Searching crystals that contain aluminium for a target formation energy

This search goes through 12 crystals that contain aluminium looking for a formation energy of -3.64 eV/atom, within 0.04 eV/atom. We run PET-MAD-S 1.6 in UPET 0.3.1 on one candidate at a time. For each candidate, the mean nearest-neighbour distance is known from calculations done before. The values are:

```
candidate,mean nearest-neighbour distance (Å)
Al5InSb4As2 (P3m1),2.5827
AlGa2InSb4 (R3m),2.6805
AlAs (NiAs type),2.6314
Al5As4P (Cm),2.4272
NaAlF4 (Cmcm),1.8791
Zn2AlAg (F-43m),2.7228
AlGaS3 (C2/m),2.2946
ScTaAlAs (Pm),2.6107
YAlInN3 (Imm2),2.1721
Al3Ga3Sb2As2P2 (Pm),2.4383
Al3Sb2As (I-4m2),2.5857
AlPt (P2_13),2.6058
```

Earlier results for crystals that contain aluminium show that those with a larger mean nearest-neighbour distance mostly have a higher formation energy. We use this to guide the choice. First up is Al5As4P, with a formation energy of -0.64 eV/atom. The value is too high, so we went for NaAlF4, which has a smaller mean nearest-neighbour distance of 1.8791 Å. It gives -3.63 eV/atom. With that, we have found the crystal we wanted, and no further candidates need checking.